Finding the shear strain between [0001] and [1-100] that sets the band gap of GaN (wurtzite)

For GaN (wurtzite) we seek the shear strain between [0001] and [1-100] that brings its band gap to 2.210 eV, allowing a tolerance of 0.010 eV. The calculations are run with r2SCAN in VASP. We are restricted to the settings 0, +1.5, +3 and +4.5 %, since runs are possible at these and at no others.

Starting at 0 %, the result is 2.304 eV.

The opening run, at an extreme setting, gave too high a value. That leaves settings on a single side. Next is +3 %, with a result of 2.229 eV.

The last step went the right way but not far enough, so we go further, to +4.5 %. This gives 2.179 eV.

The neighbouring settings +3 % and +4.5 % give results on either side of the target of 2.210 eV, and neither is within the tolerance. Of the two, +3 % comes closer, with 2.229 eV. If the result varied linearly between them, the target would be reached at about +3.6 %.

For reference, the following table gathers every run made in this exercise, in the order performed.

| strain (%) | band gap (eV) |
|---|---|
| 0 | 2.304 |
| 3 | 2.229 |
| 4.5 | 2.179 |